### Adjusting the density of GeSb4Te7 (P-3m1) by varying the biaxial strain in the (0001) plane

The question here is which biaxial strain in the (0001) plane gives GeSb4Te7 (P-3m1) a density of 6.388 g/cm³, to within 0.006 g/cm³. Calculations with rev-vdW-DF2, run in VASP 6.6.1, are used to answer it. The possible settings for a run are limited to -1, -0.5, 0, +0.5 and +1 %, so the answer has to be found among these values.

We begin at 0 %, which yields 6.358 g/cm³. The value so far is too low. Since stretching a crystal usually lowers its density, the next run moves to -0.5 %, which gives 6.387 g/cm³. With this the target of 6.388 g/cm³ is met within the tolerance, and the search is complete.